The target for Sc5GaN6 (C2/m) is a mean nearest-neighbour distance of 2.2337 Å, within 0.0020 Å. The setting to find is the biaxial strain in the (001) plane, and PET-MAD-S 1.6 calculations in UPET 0.3.1 are used for it. The available settings are 0, +1, +2 and +3 %, and no others.

The first run, at 0 %, gives 2.2122 Å. We are too low at the moment. Since stretching a crystal usually moves its atoms apart, +2 % is the sensible next step. It comes out at 2.2338 Å. That matches 2.2337 Å within the tolerance, so no more runs are needed. If exactly 2.2337 Å is wanted, interpolation between runs points to about +1.99 %.